Screening crystals that contain sodium by volume per atom

To find a volume per atom of 11.2 Å³, within 0.8 Å³, among 14 crystals that contain sodium, we evaluate the candidates one at a time with PBE in VASP. For every candidate, the mean atomic mass is available beforehand and appears in the table below.

```
candidate	mean atomic mass (u)
NaLiH2 (P4/mmm)	8.0
NaNbWO6 (R3)	44.0
NaNdZr2O6 (Fm-3m)	44.6
NaCeO2 (I4_1/amd)	48.8
NaTiCu3Se4 (P-43m)	64.2
NaSr2CBr (P4mm)	58.0
RbNaHI (P4mm)	59.1
NaSmCo6Sn4 (Imm2)	83.5
NaCoF3 (Cmcm)	27.8
K2Na2GeSe4 (Fddd)	57.0
Na2BiSbTeS3 (Cm)	75.1
K2NaScF6 (P4/mmm)	26.0
NaO (Immm)	19.5
KNaAg2Se2 (Cm)	72.6
```

Earlier results for crystals that contain sodium show that those with a higher mean atomic mass mostly have a larger volume per atom, and this guides the choice of the next candidate. For the first candidate, NaNdZr2O6, the calculation gives 14.2 Å³. Since the value is too high, the search moves to NaNbWO6, whose mean atomic mass is lower at 44.0 u. Its result is 13.2 Å³. That is too high, so the next candidate has a lower mean atomic mass: NaCoF3, at 27.8 u. It gives 11.8 Å³. With this result, the search has found the crystal it looks for.